At what biaxial strain in the (001) plane does the density of CdTe (zinc blende) come to 5.71 g/cm³, within 0.01 g/cm³? Calculations with Stillinger-Weber in LAMMPS 22 Jul 2025 answer this. The available settings are limited to -1.5, -0.75, 0, +0.75 and +1.5 %.

The first calculation is done at 0 %. It comes out at 5.79 g/cm³. Our current value is too high, and stretching a crystal usually lowers its density. The search therefore moves to +0.75 %, which gives 5.74 g/cm³. The last two runs, joined by a straight line, put the target at roughly +1.20 %. At +1.5 %, the closest setting to that, the result is 5.69 g/cm³. Between the neighbouring settings +0.75 % and +1.5 %, the results bracket the target of 5.71 g/cm³, but neither lies within the tolerance. So no available setting works here. The nearest is +1.5 %, giving 5.69 g/cm³, and a straight line between the two results suggests the target would be met at about +1.20 %.